For ZnIn2SnO6 (P-6m2), we search for the pressure that yields a lattice parameter a of 3.5229 Å within 0.0010 Å, running PBE calculations in GPAW. We restrict the runs to 0, 1.5, 3 and 4.5 GPa, and no intermediate settings are computed.

The search starts at 0 GPa, where the result is 3.5478 Å. The value so far is too high. Since pressure usually shortens the lattice parameters, the search moves to 3 GPa, which gives 3.5309 Å.

The two most recent runs define a straight line that meets the target at about 4.4 GPa. The run at 4.5 GPa, the nearest available setting, gives 3.5228 Å. With this result inside the tolerance, the search concludes.